Question: at which strain along [1-100] under uniaxial stress does the band gap of ScGaInN3 (P3m1) reach 0.80 eV, within 0.01 eV? Calculations with PBE in VASP are used to answer it. Runs are available only at 0, +0.75, +1.5 and +2.25 %.

A first calculation at +1.5 % returns 0.83 eV. Too high. With only one point the direction is unclear, so +0.75 % was tried next, giving 0.87 eV. The next setting comes from a straight line through the last two runs, which hits the target at roughly +2.06 %. Nearest available is +2.25 %, with 0.80 eV. That is within tolerance of the target, so the search stops here.